### Exercise: screening crystals that contain boron for a target band gap

The task is to find, among 10 crystals that contain boron, a crystal with a band gap of 1.0 eV, within 0.1 eV. The band gap is computed for one candidate after another, using r2SCAN+rVV10 in the unnamed code. The geometries used here come from an earlier relaxation with rVV10.

For all candidates, the mean atomic mass is known in advance. The values are as follows.

<table>
<tr><th>candidate</th><th>mean atomic mass (u)</th></tr>
<tr><td>AlBP2 (Amm2)</td><td>24.9</td></tr>
<tr><td>B3SbN4 (Imm2)</td><td>26.3</td></tr>
<tr><td>AlBN2 (Amm2)</td><td>16.5</td></tr>
<tr><td>AlB2N3 (C2/m)</td><td>15.1</td></tr>
<tr><td>ScB2N3 (Amm2)</td><td>18.1</td></tr>
<tr><td>AlBSb2 (Amm2)</td><td>70.3</td></tr>
<tr><td>AlB2N3 (Amm2)</td><td>15.1</td></tr>
<tr><td>AlB3N4 (R3m)</td><td>14.4</td></tr>
<tr><td>AlBAs2 (Amm2)</td><td>46.9</td></tr>
<tr><td>InB2N3 (C2/m)</td><td>29.7</td></tr>
</table>

Among crystals that contain boron, a higher mean atomic mass mostly goes with a smaller band gap. This is known from earlier results. It helps us choose the next candidate. The search begins with AlBAs2, which gives 0.8 eV. The result falls short of the target. The next candidate should have a lower mean atomic mass. We take InB2N3, whose mean atomic mass is 29.7 u, and obtain 0.3 eV. The rule of thumb fails for InB2N3. Its result lies further from the target. The mean atomic mass is only a rough guide, and we continue. We are below the target. We therefore move to a lower mean atomic mass. The candidate AlBN2 has 16.5 u and gives 3.1 eV. A linear estimate from the last two results suggests a mean atomic mass of about 26.4 u. Among those left, B3SbN4 is nearest, at 26.3 u. Its result is 0.0 eV. A straight line through the last two results puts the target at a mean atomic mass of about 23.1 u. Of the remaining crystals, AlBP2 comes nearest, with 24.9 u. It gives 0.9 eV. The value matches the target within the tolerance. This crystal is the one sought, found after five runs.